Adjusting biaxial strain in the (100) plane to reach a given volume per atom in HC4BrN (P-1)

The biaxial strain in the (100) plane that brings the volume per atom of HC4BrN (P-1) to 13.92 Å³ ± 0.03 Å³ is sought, using r2SCAN+D4 in the unnamed code. The available settings are limited to 0, +1.2, +2.4 and +3.6 %. No other values can be run.

At 0 %, the result is 13.58 Å³.

The current value is too low, and stretching a crystal usually gives it more volume. The search therefore moves to +2.4 %. The result there is 13.94 Å³.

This is close enough to 13.92 Å³. The search is complete.

Exactly 13.92 Å³ corresponds to roughly +2.27 %, by interpolation between the runs.